**The shortest interatomic distance of GaAs (zinc blende) as a function of isotropic strain**

The question here concerns GaAs (zinc blende): for what isotropic strain is its shortest interatomic distance equal to 2.433 Å, within 0.003 Å? I address it with r2SCAN, as implemented in the unnamed code. Calculations are available only at the following settings: -4.97, -0.91, -0.61 and 0 %.

I started the search at 0 %, where the value comes out as 2.454 Å. It is known that stretching the lattice lengthens the bonds. With the current value too high, this points me towards −0.61 %, where the result is 2.439 Å. From the last two runs, a linear estimate puts the target at roughly −0.85 %. At −0.91 %, the nearest available setting, the result is 2.431 Å. This lies within the tolerance of the target, so I end the search here, after three runs.

The table below lists all the runs described above, in the order in which I made them.

```
strain (%)  shortest distance (Å)
0                           2.454
−0.61                       2.439
−0.91                       2.431
```